# A crystal with a set shear modulus among crystals of space group I-4m2 that contain arsenic

Goal: find among 13 crystals of space group I-4m2 that contain arsenic one with a shear modulus of 33.0 GPa within 2.0 GPa. Candidates are calculated one after another using MACE-MPA-0 in MACE. Table of mean nearest-neighbour distances, one per candidate, from earlier calculations:

| candidate | mean nearest-neighbour distance (Å) |
|---|---|
| Al5As4P | 2.45 |
| KFeNiAs2 | 2.55 |
| In5As4P | 2.66 |
| BaFeCoAs2 | 2.54 |
| CaCoNiAs2 | 2.50 |
| In5AsP4 | 2.60 |
| Sc2AsPO8 | 1.73 |
| SrTiNiAs2 | 2.65 |
| LuScAs2O8 | 1.80 |
| Al4GaAs3P2 | 2.43 |
| BaCoPtAs2 | 2.65 |
| Ga5As4P | 2.46 |
| AlIn2As3 | 2.59 |

Guide for this search: among crystals of space group I-4m2 that contain arsenic, those with a larger mean nearest-neighbour distance mostly have a lower shear modulus. This comes from earlier results.

In5As4P is calculated first. It gives 22.1 GPa. Too low. So the next pick has a smaller mean nearest-neighbour distance. Al4GaAs3P2, with 2.43 Å, gives 38.2 GPa. The two latest results on a straight line point to a mean nearest-neighbour distance near 2.50 Å. Of the remaining crystals, CaCoNiAs2 is closest, with 2.50 Å. It gives 32.5 GPa. Done. CaCoNiAs2, with 32.5 GPa. Total: three runs.